Target bulk modulus 457 GPa, tolerance 10 GPa, among 10 crystals of space group P6_3/mmc. Calculations one candidate at a time, PBEsol in VASP. Earlier calculations give the following mean nearest-neighbour distance for the candidates.

| candidate | mean nearest-neighbour distance (Å) |
|---|---|
| Pt | 2.75 |
| NbP | 2.43 |
| Li3Ag | 2.77 |
| KTaO2 | 2.26 |
| Li2MgPb | 2.83 |
| LiMg2 | 3.06 |
| Ni2Sn | 2.50 |
| Nb2Al3Ni | 2.55 |
| C | 1.54 |
| BaAgBi | 3.11 |

Among crystals of space group P6_3/mmc, those with a larger mean nearest-neighbour distance have mostly had a lower bulk modulus in earlier results. The choice follows this trend.

Starting with Li3Ag, the bulk modulus comes out as 27 GPa.

A smaller mean nearest-neighbour distance should raise the result. Candidate C (1.54 Å) gives 451 GPa.

This crystal is the one sought. Search complete.